Search among films that contain palladium for a given surface energy

This experiment searches 9 films that contain palladium for a surface energy of 1.646 J/m², with a tolerance of 0.040 J/m². The surface energy of each candidate is obtained separately with PBE in the unnamed code. The mean nearest-neighbour distance of each candidate is known from earlier calculations and is listed below.

```
candidate,crystal structure,film,mean nearest-neighbour distance (Å)
FeCoPd2(110),Pmmm,4.4 Å,2.50
Ga3Pd7(010),C2/m,4.1 Å,2.53
LaPd3(111),Cu3Au type,4.9 Å,2.85
InPd2Sb(100),Pmma,10.5 Å,2.71
NiPdSi2(001),P2_1/m,5.9 Å,2.32
PdPtGe2(100),Pmn2_1,7.4 Å,2.49
AuPdSn2(11-20),P-3m1,4.2 Å,2.72
Ti3Pd5(110),P4/mmm,7.0 Å,2.61
CoPd(100),C2/m,4.4 Å,2.48
```

Earlier results for films that contain palladium show that those with a larger mean nearest-neighbour distance mostly have a lower surface energy. This guides the choice of candidates.

The search starts with Ti3Pd5(110), which gives 1.480 J/m². The result falls short of the target. The next candidate therefore has a smaller mean nearest-neighbour distance: Ga3Pd7(010) (2.53 Å), which gives 1.346 J/m². The outcome for Ga3Pd7(010) runs counter to the expected tendency. Clearly more than the mean nearest-neighbour distance matters here. The search is continued. Since the value lies below the target, CoPd(100) is chosen for its smaller mean nearest-neighbour distance of 2.48 Å. Its result is 1.537 J/m². Too low. Moving to a smaller mean nearest-neighbour distance, the search takes NiPdSi2(001), whose mean nearest-neighbour distance is 2.32 Å, and obtains 1.627 J/m². The result matches the target of 1.646 J/m², so this crystal is the one looked for, found after four runs.